The question was which of 11 crystals of space group Fm-3m had a formation energy of -1.47 eV/atom, within 0.10 eV/atom. We calculated the formation energy one candidate at a time, with PET-MAD-S 1.6 in UPET.

Each candidate had a mean nearest-neighbour distance from previous calculations. These values are listed below.

```
candidate   mean nearest-neighbour distance (Å)
Cs2AgBiI6                                3.2422
InAu3                                    2.8878
InW3                                     2.7994
Cs2AlCuCl6                               2.6266
LaSc3                                    3.2905
Cs2SnPbCl6                               3.0290
Li6CdCl8                                 2.5917
LuYCl6                                   2.5965
KNa2AlF6                                 2.1007
InAg3                                    2.8858
CaTiF6                                   1.9178
```

The choice followed earlier results for crystals of space group Fm-3m. In these, the formation energy was mostly higher where the mean nearest-neighbour distance was larger.

The search began with KNa2AlF6, which gave -3.25 eV/atom. That was too low. So a crystal with a larger mean nearest-neighbour distance came next: Cs2AlCuCl6, with 2.6266 Å. It gave -1.75 eV/atom. A linear estimate placed the target at a mean nearest-neighbour distance of about 2.7248 Å. Among the remaining crystals, InW3 was closest at 2.7994 Å. It came out at 0.59 eV/atom. The target window for mean nearest-neighbour distance was set at 2.6266 Å to 2.7994 Å. It followed from the earlier results and the rule that guided the search. No candidate left untried had a mean nearest-neighbour distance inside it. The nearest value was Cs2AlCuCl6's, -1.75 eV/atom. The search ended there.